Among 12 crystals of space group R3m, one with a volume per atom of 24.829 Å³ is sought, within 0.700 Å³. The volume per atom comes from PBE runs in the unnamed code, one candidate after the other. The table lists the known mean atomic mass for each candidate.

\begin{tabular}{lr}
\hline
candidate & mean atomic mass (u) \\
\hline
Si9Ge & 33 \\
In4CdAs4Se & 95 \\
Zn2Hg3Te3Se2 & 127 \\
Hf3TiCN3 & 80 \\
Mg2HgGeO4 & 48 \\
GaIn4P5 & 68 \\
AlInBiP & 95 \\
Si6PbC7 & 33 \\
NaLaSeO & 64 \\
ZnSiAs2 & 61 \\
AlGa7Sb6N2 & 80 \\
YSc3GaN5 & 36 \\
\hline
\end{tabular}

In earlier results for crystals of space group R3m, mean atomic mass and volume per atom mostly rise together. A candidate with a higher mean atomic mass is therefore expected to have a larger volume per atom.

1. The first candidate is ZnSiAs2, with a volume per atom of 22.545 Å³.
2. Since the value is too low, GaIn4P5 is tried next for its higher mean atomic mass of 68 u. It gives 25.342 Å³.

This crystal meets the target of 24.829 Å³, and the search ends after two runs.